Among 16 crystals that contain aluminium, the aim was to find one with a mean nearest-neighbour distance of 2.66 Å, within 0.03 Å. Each candidate was calculated separately with r2SCAN+rVV10 in VASP. The known mean atomic mass of the candidates is listed in the next table.

```
candidate   structure  mean atomic mass (u)
GaAlP2          P-4m2                    40
Al2AuPd       Heusler                    89
AlIn2As3         P3m1                    80
YAl2InN4         P2/m                    39
AlGa2As3         P3m1                    65
LiAl2Pt       Heusler                    64
Al2SbAs           R3m                    63
AlGaIn2Sb4      P-42m                   102
AlInAs2        P4/mmm                    73
AlN         rock salt                    20
TiAl3          I4/mmm                    32
ZrHf3Al2C2       P3m1                    88
Al3B3Sb2N4       P3m1                    34
AlAg           P4/mmm                    67
Al2Mo          I4/mmm                    50
Sc3AlN4         Pm-3m                    27
```

Earlier results showed a trend for crystals that contain aluminium: those with a higher mean atomic mass mostly had a larger mean nearest-neighbour distance. This guided which candidate was tried.

I started with AlAg, which gave 2.84 Å. Because the result was too high, the search turned to a lower mean atomic mass. Al2Mo, with a mean atomic mass of 50 u, gave 2.67 Å. Since this was close enough to 2.66 Å, this crystal was the one looked for and the search ended after two runs.